## Target surface energy within films that contain molybdenum

Sought among 13 films that contain molybdenum: a surface energy of 2.7 J/m², within 0.1 J/m². Candidates are calculated one at a time with PBE in Quantum ESPRESSO 7.5.

The mean nearest-neighbour distance of the candidates, from earlier calculations:

| candidate | crystal structure | film | mean nearest-neighbour distance (Å) |
|---|---|---|---|
| Ta2CoMo(110) | Heusler | 4.5 Å | 2.5203 |
| NbMo2(0001) | CdI2 type | 8.4 Å | 2.6118 |
| W5Mo(010) | Cmmm | 4.5 Å | 2.6019 |
| MoN(11-20) | P6_3/mmc | 5.7 Å | 2.0810 |
| RuMo(11-20) | WC type | 5.5 Å | 2.5916 |
| W2MoSi6(001) | Immm | 9.7 Å | 2.5716 |
| NiMoSi(110) | half-Heusler | 9.9 Å | 2.3782 |
| MoP4(001) | C2/c | 5.5 Å | 2.2274 |
| MoP(11-20) | WC type | 8.1 Å | 2.4199 |
| NbMo(010) | Cmmm | 9.2 Å | 2.7343 |
| Ti3MoN2(100) | Imm2 | 8.3 Å | 2.0229 |
| W2Mo(001) | Fmmm | 6.7 Å | 2.6883 |
| TiAl4Mo(100) | P2/m | 18.3 Å | 2.6686 |

Previous results for films that contain molybdenum mostly pair a larger mean nearest-neighbour distance with a higher surface energy, and candidates are chosen accordingly. The first candidate, W2Mo(001), gives 3.3 J/m². The value is above the target, so the next candidate has a smaller mean nearest-neighbour distance. This is MoP(11-20) (2.4199 Å), which gives 2.4 J/m². The last two results, joined linearly, point to a mean nearest-neighbour distance of about 2.5094 Å. Of those left, Ta2CoMo(110) is closest (2.5203 Å). Result 2.4 J/m². Since the result falls short, the next pick has a larger mean nearest-neighbour distance: NbMo2(0001) at 2.6118 Å, yielding 3.1 J/m². By a straight line through the last two results, the target lies near a mean nearest-neighbour distance of 2.5595 Å. W2MoSi6(001), at 2.5716 Å, comes nearest and gives 2.7 J/m². Close enough to 2.7 J/m², so this is the crystal sought.